Searching crystals of space group P-4m2 that contain selenium for a given band gap

Among 16 crystals of space group P-4m2 that contain selenium, I looked for one with a band gap of 2.123 eV, give or take 0.100 eV. Each candidate was calculated separately with HSE06 in VASP 6.6.1. The structures themselves come from an earlier relaxation with r2SCAN, not with the method used here.

Here are the candidates with their known mean atomic mass:

```
candidate	mean atomic mass (u)
MgBeSe2	47.8
InAgSe2	95.2
Sr2CdSe2F2	69.1
TlCuSe2	106.5
Ca2CdSe2F2	55.5
Cd4Te3Se	113.9
MgCdSe2	73.7
Cd2SeS	84.0
Zn4Te3Se	90.4
Mg2TeSe	63.8
GaAgSe2	83.9
Ca2SeS	47.8
AlCuSe2	62.1
In3CuSb2Se2	101.2
ZnBeSe2	58.1
Zn3CdSe4	78.1
```

Among crystals of space group P-4m2 that contain selenium, the earlier data show mean atomic mass and band gap mostly moving in opposite directions: a higher mean atomic mass usually means a smaller band gap. The choice of candidates follows that.

1. The first calculation is for Cd2SeS. It gives 1.753 eV.
2. That's below the target. Next is MgCdSe2, whose mean atomic mass is lower at 73.7 u, and it gives 2.476 eV.
3. A straight-line fit to the last two points suggests a mean atomic mass of about 78.7 u. That makes Zn3CdSe4 (78.1 u) the best remaining pick, and it comes out at 2.083 eV.

It's within the tolerance, so this is the one. Total: three runs.